# Finding the biaxial strain in the (001) plane that gives GaAlN2 (Cm) the wanted band gap

The question here is at which biaxial strain in the (001) plane the band gap of GaAlN2 (Cm) reaches 2.69 eV, within 0.02 eV. We answer it with PBE calculations in VASP. The available settings are -2, -1, 0, +1 and +2 %, and no others can be run.

The first run, at 0 %, gives 2.77 eV. The value is too high, but one run does not show the direction. We try −1 % next and get 2.84 eV.

A straight line through the last two runs reaches the target at about +1.1 %. The nearest available setting is +1 %, which gives 2.68 eV. That lands within the tolerance, so we are done after three runs.